### Matching a wanted electron affinity within a set of films that contain sulfur

The question was which of 11 films that contain sulfur had an electron affinity of 4.637 eV, within 0.050 eV. The electron affinity was calculated with PW91 in PySCF, one candidate at a time. All structures used here had first been relaxed with PBEsol. The band gap of each candidate was known from earlier calculations and is listed in the following table.

```
candidate       crystal structure                     film  band gap (eV)
HgS(110)              zinc blende                    8.3 Å            0.8
AlAgS2(110)                 I-42d                    8.0 Å            2.1
CdS(110)              zinc blende                    8.2 Å            1.8
Ba3Pb2S5(110)                   –  11 Å, Pb at the surface            0.6
Hg2SeS(11-20)                P3m1                    4.3 Å            1.7
BaS(110)                        –  11 Å, Ba at the surface            1.6
Cd2SeS(110)                     –    9 Å, S at the surface            1.5
SnS(110)                rock salt                    8.1 Å            0.9
In2TeS(100)                Pmn2_1                    8.4 Å            0.8
CdHgTeS(11-20)                R3m                    8.7 Å            1.0
PbS(001)                rock salt                    8.9 Å            1.0
```

For films that contain sulfur, earlier work had found that the electron affinity tended to be smaller when the band gap was larger. This served as a guide in choosing candidates. Starting with AlAgS2(110), the calculation gave 4.029 eV. Since the result was too low, the search moved to Hg2SeS(11-20), a crystal with a smaller band gap of 1.7 eV. Its value was 3.806 eV. Contrary to the rule of thumb, Hg2SeS(11-20) gave a value further from the target. The band gap was thus not the only factor, and the search continued. As the value was below the target, CdHgTeS(11-20) was calculated next, having a smaller band gap, 1.0 eV. It gave 4.271 eV. The value lay below the target. The next candidate therefore had a smaller band gap: HgS(110), with 0.8 eV, which gave 4.629 eV. With this, the crystal in question had been found, and the search concluded.